This search seeks the share of In replaced by Al for which In2HgSe4 (I-4) has a band gap of 0.710 eV, with a tolerance of 0.050 eV. Each run is a PBEsol calculation performed in GPAW 26.7.0. Calculations are available only at the following settings: 0, 25, 50, 75 and 100 %.

At 75 %, the initial calculation yields 1.264 eV. The result lies above the target. To establish which way to proceed, the calculation is repeated at 25 %, with the result 0.715 eV. With this result inside the tolerance, the search is complete after two runs.